Locating a prescribed minimum direct gap within crystals of three elements

Among 8 crystals of three elements, the search looks for a minimum direct gap of 0.83 eV, allowing 0.20 eV. Each candidate is calculated separately with RPBE+D3 in VASP. The crystal structures were relaxed beforehand with PBEsol. For each candidate, the mean atomic mass is known in advance. The table lists it.

```
candidate,structure,mean atomic mass (u)
K4BrCl3,R-3m,42.8
GeSnO4,P-42_1m,42.6
Sr2ZnN2,I4/mmm,53.7
Sr2HgN2,I4/mmm,80.8
Si2N2O,Cmc2_1,20.0
Si3Ge3N8,C2,29.6
GaCuTe2,I-42d,97.1
Bi4Te3S3,Cm,131.5
```

Earlier results for crystals of three elements show that those with a higher mean atomic mass mostly have a smaller minimum direct gap. This guides the choice of candidates.

Run 1: Bi4Te3S3, with a minimum direct gap of 0.54 eV. This is too low, so the next candidate has a lower mean atomic mass: Sr2HgN2, with 80.8 u. It gives 0.95 eV. This matches 0.83 eV within the tolerance. The search ends here.